## Choice of pressure for a required volume per atom in Li2S (antifluorite)

We need the pressure that brings the volume per atom of Li2S (antifluorite) to 14.6 Å³, within 0.1 Å³. Runs are made with PET-OMAD-S in UPET 0.3.1. Runs are possible at 0, 1.5, 3 and 6 GPa only.

At 0 GPa, the first calculation gives 15.0 Å³. It is known that pressure lowers the volume per atom. The value is too high, so 3 GPa is the next setting. It gives 14.1 Å³. The last two points, joined by a straight line, hit the target near 1.3 GPa. Next run: 1.5 GPa. Result: 14.5 Å³. This falls within the tolerance, and the search is done.